This section looks at the mean nearest-neighbour distance of AlP (zinc blende). We look for the biaxial strain in the (110) plane where it equals 2.3594 Å, within 0.0010 Å. All runs use LDA in GPAW. Only the following settings are possible for the runs: -1, -0.5, 0, +0.5 and +1 %.

We begin with a run at 0 %. It gives 2.3542 Å.

The value so far is too low. We know that stretching a crystal usually moves its atoms apart. So the next run used +0.5 %. It gave 2.3569 Å.

The last two runs give a linear estimate of about +0.96 %. The nearest available setting is +1 %. It gives 2.3598 Å.

That is close enough to the target of 2.3594 Å. The search stops here.

Every run from the steps above appears in the table below, with the first run at the top.

```
strain (%),mean nearest-neighbour distance (Å)
0,2.3542
0.5,2.3569
1,2.3598
```